The search concerns 9 crystals that contain bromine. The aim is to find one with a minimum direct gap of 7.07 eV ± 0.10 eV, calculating the candidates one at a time with G0W0@PBE in ABINIT. The crystal structures were relaxed beforehand with PBE. The candidates and their known mean atomic masses are listed here.

| candidate | structure | mean atomic mass (u) |
|---|---|---|
| NaBr | rock salt | 51.4 |
| KBr | rock salt | 59.5 |
| CsBr | rock salt | 106.4 |
| Cs2BrCl | P4/mmm | 95.3 |
| Tl2BrCl | P4/mmm | 131.0 |
| RbPb2PBr2 | P-6m2 | 115.1 |
| RbBr | rock salt | 82.7 |
| CsSrBr3 | P1 | 92.0 |
| LiBr | rock salt | 43.4 |

For crystals that contain bromine, earlier results indicate that the minimum direct gap is mostly smaller where the mean atomic mass is higher. This serves as a guide.

The calculation for KBr, the first candidate, yields 6.83 eV.

A value below the target calls for a lower mean atomic mass. The choice is NaBr, whose mean atomic mass is 51.4 u, and its result is 6.43 eV.

Contrary to the expected tendency, NaBr lies further from the target than before. The mean atomic mass alone does not decide the outcome, and the search goes on. To raise the value, a candidate with a lower mean atomic mass is taken: LiBr, at 43.4 u. The result is 7.04 eV.

The target was 7.07 eV. This crystal meets it within the tolerance, so the search stops here.